Target for Al2O3 (R-3c): a formation energy of -3.3169 eV/atom, within 0.0200 eV/atom. I vary the share of Al replaced by Y and calculate each setting with r2SCAN in the unnamed code. The settings available to me are 0, 25, 50, 75 and 100 %, and no others.

I start at 100 %, which gives -3.8374 eV/atom. My first run was at one end of the range of settings, and its value came out too low. That leaves only settings on one side, so I ran 50 % next. It gives -3.6211 eV/atom.

Right direction, too small a step. Next run at 25 %: -3.3678 eV/atom. Closer, but not there yet. I go on to 0 %, which gives -3.3101 eV/atom. This is close enough to -3.3169 eV/atom, and the search ends.

The table below gives every run in the order it was made.

| share replaced (%) | formation energy (eV/atom) |
|---|---|
| 100 | -3.8374 |
| 50 | -3.6211 |
| 25 | -3.3678 |
| 0 | -3.3101 |